## Films with (111) faces: selecting by electron affinity

The task is to find, among 9 films with (111) faces, one with an electron affinity of 1.263 eV, within 0.100 eV. Candidates are calculated one by one with PBEsol in GPAW. From earlier calculations, the mean nearest-neighbour distance is known for every candidate. It is listed below.

| candidate | crystal structure | film | mean nearest-neighbour distance (Å) |
|---|---|---|---|
| Cs2SnBr6(111) | Fm-3m | 6.2 Å | 2.8569 |
| Rb2TiCl6(111) | Fm-3m | 11.4 Å | 2.5760 |
| Si3Cl(111) | – | 9 Å, H-capped, Cl at the surface | 2.2115 |
| Si4Br(111) | – | 13 Å, H-capped, Br at the surface | 2.3043 |
| Li3As(111) | Cu3Au type | 4.5 Å | 2.6403 |
| K2Na4S3(111) | – | 11 Å, K at the surface | 2.8510 |
| Na4Li2S3(111) | – | 11 Å, Li at the surface | 2.7708 |
| Cs2TeCl6(111) | Fm-3m | 12.0 Å | 2.7761 |
| Si3Br(111) | – | 9 Å, H-capped, Br at the surface | 2.2934 |

Among films with (111) faces, earlier results link the two properties. When the mean nearest-neighbour distance is larger, the electron affinity is mostly smaller. The choice follows this.

1. First candidate: Li3As(111), giving 4.124 eV.
2. Too high. Next comes a crystal with a larger mean nearest-neighbour distance, K2Na4S3(111) (2.8510 Å). Result: 0.840 eV.
3. The result is below the target. So the next pick is Cs2TeCl6(111), with a smaller mean nearest-neighbour distance of 2.7761 Å. It gives 3.377 eV.

Summary of the search. Expected range of the mean nearest-neighbour distance: 2.7761 Å to 2.8510 Å. Untried candidates in that range: none. Closest result: K2Na4S3(111), with 0.840 eV. The search ends without finding the wanted crystal.